# HfO2 (P2_1/c): finding the biaxial strain in the (001) plane that gives a chosen in-plane stress

Goal: find the biaxial strain in the (001) plane at which HfO2 (P2_1/c) has an in-plane stress of 7.8 GPa (±0.8 GPa). All runs used PET-OMat-S in UPET. Runs are only available at -2, -1, +1 and +2 %.

I started at -1 % and got -4.1 GPa. The value is too low, and since more stretching needs more tensile stress, the next run uses +2 %. It gives 7.6 GPa. That is within the tolerance, so the search stops here.